For RbAgI2 (P-3m1), the aim is to locate the pressure at which the change in volume per atom equals -9.299 % within 0.400 %. The runs below were done with PBEsol in VASP 6.6.1. Calculations for this entry are available only at 1, 2, 3 and 4 GPa.

At 2 GPa, the starting point, the calculation yields -6.933 %. Since the result is too high and one run cannot indicate the direction, 1 GPa is tried next, with the result -3.824 %. A straight line through the last two runs reaches the target at about 2.8 GPa. The nearest available setting is 3 GPa, which gives -9.551 %. With this the result falls inside the tolerance, so no further runs are needed.